Here the question is which of 16 films with (0001) faces gives an ionisation energy of 6.12 eV. A deviation of 0.10 eV is allowed. The ionisation energy is calculated candidate by candidate, using r2SCAN in VASP 6.6.1. These calculations used fixed structures. They had been relaxed earlier with PBEsol.

The table below shows the band gap for each candidate. These values come from earlier calculations.

```
candidate	crystal structure	film	band gap (eV)
La2O3(0001)	P-3m1	12.1 Å	4.48
B6As(0001)	R-3m	7.9 Å	1.49
Sn(0001)	P6_3/mmc	7.6 Å, H-capped	0.43
SnO2(0001)	P3_121	8.3 Å	2.24
Bi2O3(0001)	R-3c	6.9 Å	2.45
Ge15As2N18(0001)	–	8 Å, As at the surface	1.24
Y2O3(0001)	P-3m1	5.8 Å	4.59
Gd2O3(0001)	P-3m1	11.7 Å	4.16
Lu2O3(0001)	P-3m1	5.6 Å	4.43
Te(0001)	P3_221	11.9 Å	0.35
CaMg2Sb2(0001)	–	8 Å, Mg at the surface	1.85
TiZnO3(0001)	R-3	4.6 Å	3.22
GeO2(0001)	P3_221	7.6 Å	3.35
In2O3(0001)	R-3c	14.6 Å	1.78
Ba9GaIn2N9(0001)	–	8 Å, In at the surface	0.91
Al5InO9(0001)	–	13 Å, In at the surface	2.46
```

Earlier results for films with (0001) faces show a trend. Those with a larger band gap mostly have a higher ionisation energy. This guides the choice.

First comes Ba9GaIn2N9(0001). Its result is 3.10 eV.

The result is below the target. A crystal with a larger band gap is needed. Gd2O3(0001) has a band gap of 4.16 eV, and it gives 6.14 eV.

This crystal meets the target of 6.12 eV. The search is complete.